**Tuning the band gap of BaZr2PbO6 (Pmm2) by strain along [100] under uniaxial stress**

Calculations with PBE in VASP are used to find the strain along [100] under uniaxial stress that brings the band gap of BaZr2PbO6 (Pmm2) to 3.55 eV, within 0.01 eV. Calculations can be done at -3.6, -2.4, -1.2 and 0 % and at no other setting.

The first value, obtained at 0 %, is 3.33 eV. A value that is too low at the outermost setting leaves a single direction open. The search therefore continues with −2.4 % and obtains 3.46 eV. A linear estimate from the last two runs puts the target at about −4.1 %. The nearest available setting, −3.6 %, gives 3.54 eV. This agrees with 3.55 eV to within the tolerance, and the search is complete.